# Platinum-doped crystals: a search on substitution energy

There are 13 platinum-doped crystals to choose from. We want one whose substitution energy is -0.416 eV, to within 0.040 eV. The substitution energy is calculated for each candidate in turn, with VASP at the PBE level.

The table below shows the change in volume per atom for each candidate. These values come from earlier calculations.

| candidate | crystal structure | defect | change in volume (%) |
|---|---|---|---|
| Na3CuO2 | R-3c | Pt-doped, cell of 24 atoms | 2.9 |
| Fe3Ni20B6 | Fm-3m | Pt-doped, cell of 29 atoms | 2.1 |
| SrCo2As2 | I4/mmm | Pt-doped, cell of 25 atoms | 1.6 |
| HfNi5 | F-43m | Pt-doped, cell of 24 atoms | 2.0 |
| Fe | I4/mmm | Pt-doped, cell of 32 atoms | 1.7 |
| PdSbTe | P2_13 | Pt-doped, cell of 24 atoms | 0.0 |
| NiAg | R-3m | Pt-doped, cell of 32 atoms | -0.1 |
| CaRh2 | cubic Laves | Pt-doped, cell of 24 atoms | 0.3 |
| NiRu | R-3m | Pt-doped, cell of 32 atoms | 1.1 |
| MgRuSn4 | I4/mcm | Pt-doped, cell of 24 atoms | 2.2 |
| MnPd | CsCl type | Pt-doped, cell of 32 atoms | 0.3 |
| In4CuAg | I422 | Pt-doped, cell of 24 atoms | -1.4 |
| Al4CuIr | R-3m | Pt-doped, cell of 24 atoms | 0.3 |

For platinum-doped crystals, earlier results link change in volume per atom and substitution energy. A larger change in volume per atom usually means a higher substitution energy. The choice follows that link.

For Pt-doped Na3CuO2, the first candidate, we get 0.889 eV. Since the value is too high, we look for a smaller change in volume per atom. Pt-doped PdSbTe has 0.0 %. It gives -0.154 eV. The result is above the target. The next candidate should have a smaller change in volume per atom. We take Pt-doped NiAg, whose change in volume per atom is -0.1 %, and get -0.409 eV. This crystal meets the target of -0.416 eV within the tolerance. We stop here, after three runs.